Among 16 crystals that contain tungsten, one with a density within 0.100 g/cm³ of 9.120 g/cm³ is sought. Calculations are performed with r2SCAN+D3(BJ) in VASP for a single candidate at a time. The candidates are listed below together with their mean atomic mass, which is known beforehand.

```
candidate          mean atomic mass (u)
TaW2MoS8 (Pmm2)                      75
W4Se5S3 (Cm)                        102
ReW3S8 (P-6m2)                       83
W3MoTe2S6 (Pm)                       91
TaW3Se8 (Imm2)                      114
NbW3Se8 (Pmm2)                      106
NbWMo2Se8 (Pmm2)                     92
HfWSeS3 (P3m1)                       90
W2SeS3 (P2/m)                        90
W4Se5S3 (P3m1)                      102
VWS4 (Cm)                            61
WSe3 (P-42_1m)                      105
TiWS4 (Cm)                           60
TiWTe2Se2 (P3m1)                    107
W3Se5S (Cm)                         109
Nb2W2Te2SeS5 (Pm)                    87
```

Since earlier results for crystals that contain tungsten show a higher density mostly where the mean atomic mass is higher, the candidates are chosen with this in view.

TaW2MoS8 is calculated first. Its density is 6.831 g/cm³. The value is below the target. A higher mean atomic mass is therefore sought, and WSe3 (105 u) is calculated next, giving 4.919 g/cm³. With WSe3, the result moves in the opposite direction to that suggested by the rule of thumb. The mean atomic mass is clearly not all that counts, and the search continues with the remaining candidates. As the result falls short of the target, the next candidate should have a higher mean atomic mass. TaW3Se8, at 114 u, is chosen and yields 9.050 g/cm³. This crystal therefore meets the target of 9.120 g/cm³, and the search concludes after three runs.